We calculate the effective electron mass of 10 crystals that contain zirconium one after another, with LDA in SIESTA, until one lands within 0.030 mₑ of 0.279 mₑ. A prior relaxation with PBE+D3(BJ) supplies the structures used here.

Earlier calculations supply the minimum direct gaps listed here for all candidates.

\begin{tabular}{lrr}
\hline
candidate & structure & minimum direct gap (eV) \\
\hline
ZrSn2Se5S & P3m1 & 0.77 \\
ZrHfSeS3 & P3m1 & 1.03 \\
ZrCdBr2O2 & P4mm & 1.10 \\
ZrHfTi2O8 & Pmm2 & 2.19 \\
ZrHfSeS5 & Pm & 0.86 \\
ZrHfI2N2 & R3m & 1.78 \\
ZrHfSi2O8 & Pmm2 & 2.85 \\
ZrHfSnS6 & P3m1 & 1.38 \\
ZrHfGe2O8 & Pmm2 & 0.89 \\
ZrGe2SnO8 & Pmm2 & 0.68 \\
\hline
\end{tabular}

Earlier results for crystals that contain zirconium show a trend: the minimum direct gaps and effective electron masses mostly rise together. This trend steers the choice of the next candidate. We start with ZrHfSi2O8. Its effective electron mass comes out as 0.400 mₑ. The value is too high. Next comes ZrHfTi2O8, with a smaller minimum direct gap of 2.19 eV, and it gives 0.891 mₑ. The result for ZrHfTi2O8 breaks the expected trend and moves away from the target, so more than the minimum direct gap counts. Since the value is too high, we choose ZrGe2SnO8, whose minimum direct gap is smaller at 0.68 eV. Its result is 0.216 mₑ. By a straight line through the last two results, the target lies near a minimum direct gap of 0.82 eV. Closest among those left is ZrHfSeS5 with 0.86 eV, and it gives 0.289 mₑ. This is the crystal sought. The search takes four runs in all.